For 11 crystals of four elements, the question is which one reaches a Debye temperature of 320.95 K within 30.00 K. One candidate after another is calculated with PET-MAD-S 1.6, using UPET 0.3.1.

For each candidate, the mean nearest-neighbour distance is known from earlier calculations and is given here.

| candidate | structure | mean nearest-neighbour distance (Å) |
|---|---|---|
| Al3GaSb3As | Pm | 2.57 |
| Cs2Cd2Br3Cl3 | R-3m | 2.91 |
| NbWSi2Ge2 | C2/m | 2.66 |
| Ag2SbPS6 | Cm | 2.23 |
| Al2GaB3N6 | P31m | 1.65 |
| AlGaSbP | P3m1 | 2.45 |
| Cs2CdAu4S4 | Ibam | 2.57 |
| Li4Zn4SbP3 | P-43m | 2.52 |
| ZnCu2SiS4 | I-4 | 2.21 |
| AlB2PN2 | I-4m2 | 1.78 |
| Zr2HfNbN4 | P-6m2 | 2.25 |

Among crystals of four elements, a larger mean nearest-neighbour distance has mostly gone with a lower Debye temperature in earlier results. The choice of candidate follows this.

As a starting point, Cs2CdAu4S4 is calculated, giving a Debye temperature of 125.52 K. A smaller mean nearest-neighbour distance is needed after this low result, and Zr2HfNbN4, at 2.25 Å, is calculated next, giving 634.42 K. A straight line through the last two results places the target at a mean nearest-neighbour distance of about 2.45 Å. Of the remaining candidates, AlGaSbP comes closest (2.45 Å), and it gives 322.45 K. With this value inside the tolerance, the search is complete after three runs.